For TaMo3N4 (R-3m), the density depends on the pressure. The search seeks a density of 10.86 g/cm³, within 0.02 g/cm³. The calculations use VASP 6.6.1 with PBE. The possible settings are 0, 3, 6 and 12 GPa. Values between them were not calculated.

The search starts at 0 GPa. This gives 10.50 g/cm³.

The last result was too low. In general, pressure raises the density. This led to 3 GPa as the next setting, with a result of 10.59 g/cm³.

The last two runs define a straight line. It meets the target at about 12.0 GPa. The next run is at 12 GPa, the nearest setting. The result is 10.87 g/cm³.

This is within the tolerance, and the search ended.